Calculations with PET-OMAD-S in UPET determine which biaxial strain in the (0001) plane brings the in-plane stress of CuPt (R-3m) to 2.9 GPa, within 0.3 GPa. Only the settings -1, -0.5, +0.5 and +1 % are accessible to the calculations.

Run 1 is made at −1 %. Result: −4.2 GPa.

So far the result is too low. It is known that more stretching needs more tensile stress. The next setting is therefore +0.5 %, and it yields 1.9 GPa.

The previous step went the right way but fell short. At +1 %, further along, the result is 3.6 GPa.

Between +0.5 % and +1 % there is no further setting, and the target of 2.9 GPa lies between their two results. Neither result is within the tolerance. The best available result is 3.6 GPa for +1 %. A straight line through both results crosses 2.9 GPa at about +0.79 %.

The table below lists all runs described above in the order in which they were carried out.

```
strain (%)	in-plane stress (GPa)
-1	-4.2
0.5	1.9
1	3.6
```